FeCo2Ni3 (C2/m): the pressure that gives a chosen lattice parameter c

For FeCo2Ni3 (C2/m), the pressure is sought at which the lattice parameter c equals 4.928 Å to within 0.008 Å. The runs use EAM in LAMMPS. Calculations can be done at 0, 5, 10 and 20 GPa and at no other setting.

The search begins at 20 GPa, with a result of 4.842 Å.

It is known that pressure usually shortens the lattice parameters. With the current value too low, the search continues at 10 GPa, which yields 4.912 Å.

The last change went the right way without reaching the target. Continuing to 5 GPa gives 4.953 Å.

The search ends without a setting within the tolerance. Between 5 GPa and 10 GPa, which are adjacent, the result crosses 4.928 Å, and 10 GPa comes closest with 4.912 Å. Interpolating linearly between them gives roughly 8.0 GPa.